The question here is which thickness of a film with (110) faces brings the work function of TaNbC2 (P4/mmm) to 3.686 eV, within 0.010 eV. I ran LDA in SIESTA 5.4.2 to find it. I used structures relaxed with PBEsol as input for these calculations. The available runs cover 4.4, 6.7, 8.9 and 11.1 Å and nothing in between.

At 4.4 Å the result is 3.483 eV. My first run used a setting at one end of the available range, and the value came out too low. That left only the settings on one side. I ran 6.7 Å next, and it gave 3.648 eV. The value moved toward the target but not enough, so I try 8.9 Å, further along. It gives 3.680 eV. This result meets the target within the tolerance, and three runs were enough.